Candidate crystals of space group P4mm that contain copper for a prescribed formation energy

The question is which of 10 crystals of space group P4mm that contain copper has a formation energy of −0.26 eV/atom, to within 0.04 eV/atom. Candidates are calculated one after the other with PBE in Quantum ESPRESSO.

Previous calculations have determined the volume per atom of all candidates. The table gives these results.

| candidate | volume per atom (Å³) |
|---|---|
| SrYCuAgO5 | 13.8 |
| Al2Ni2CuPt | 12.7 |
| Sc2Cu3Ru3C2 | 13.2 |
| MnZnAlCu | 13.2 |
| Li2Cu4BiAsO8 | 12.6 |
| Ti7Al4Cu3 | 15.4 |
| InCuO2 | 13.2 |
| AlCoCuPt | 12.9 |
| Cu3Se2 | 17.1 |
| Cu3TeSe | 18.3 |

Earlier results for crystals of space group P4mm that contain copper show that a larger volume per atom mostly goes with a higher formation energy. This trend guides the choice of candidates. For the first candidate, InCuO2, the formation energy is −0.69 eV/atom. The target lies above this value. The next crystal should have a larger volume per atom, and Ti7Al4Cu3, at 15.4 Å³, is chosen. Its result is −0.27 eV/atom. This crystal meets the target of −0.26 eV/atom within the tolerance. Two runs were needed in total.